### Setting the density of Ga4SeS3 (P3m1) by means of biaxial strain in the (0001) plane

The density of Ga4SeS3 (P3m1) depends on the biaxial strain in the (0001) plane. The aim is a value of 4.17 g/cm³, within 0.01 g/cm³. The runs use PBE+D3(BJ) in GPAW 26.7.0. Calculations are available only at -1.6, -0.8, 0, +0.8 and +1.6 %.

A first calculation at 0 % yields 4.20 g/cm³. A result that is too high calls for a change of setting. The change is chosen because stretching a crystal usually lowers its density. +0.8 % is taken next. It yields 4.15 g/cm³. The target is 4.17 g/cm³. It lies between the results of 0 % and +0.8 %, which are next to each other. Neither is close enough. The best available setting is +0.8 %, giving 4.15 g/cm³. Interpolating between the two gives about +0.48 %.